This page records a search for the pressure at which the elastic constant C44 of ZnCu (CsCl type) comes to 120.99 GPa, with a tolerance of 1.00 GPa. All runs use PET-OMAD-S in UPET. The runs are restricted to 0, 2.5, 5 and 10 GPa. No other settings can be used.

A first calculation at 0 GPa yields 92.28 GPa. The first run used the setting at one end of the range, and its value came out too low. That leaves only the settings on one side, so 2.5 GPa is tried next. It gives 99.59 GPa. From a straight line through the last two runs, the target should lie near 9.8 GPa. A run at 10 GPa, the nearest setting on offer, gives 120.94 GPa. This meets the target of 120.99 GPa within the tolerance, so no further runs are needed.

Summary of runs, earliest first:

```
pressure (GPa)  C44 (GPa)
0                   92.28
2.5                 99.59
10                 120.94
```